# Search over the strain along [001] under uniaxial stress for a target minimum direct gap of ZnGeN2 (Pna2_1)

Calculations with r2SCAN in VASP 6.6.1 were used to establish the strain along [001] under uniaxial stress at which ZnGeN2 (Pna2_1) attained a minimum direct gap of 2.34 eV, with a tolerance of 0.01 eV. The grid of settings comprised -1, 0, +1 and +2 % only.

Starting at 0 %, we obtained 2.27 eV.

The result fell short of the target. With only one point available, the direction of change was unknown, and a further run at -1 % gave 2.35 eV.

This lay close enough to the target of 2.34 eV, and the search stopped after two runs.